A search was made for the shear strain between [11-20] and [1-100] at which the mean nearest-neighbour distance of Mn2TeSe (R-3m) equals 2.684 Å to within 0.001 Å, using PBEsol as implemented in VASP. Only the settings 0, +1.2, +2.4 and +3.6 % can be examined, as the runs are restricted to these values.

Starting at +2.4 %, the calculation gives 2.666 Å.

To learn how the value responds, a second run at 0 % follows the first, too low, result. It gives 2.684 Å. This lies within the tolerance, and the search ended there.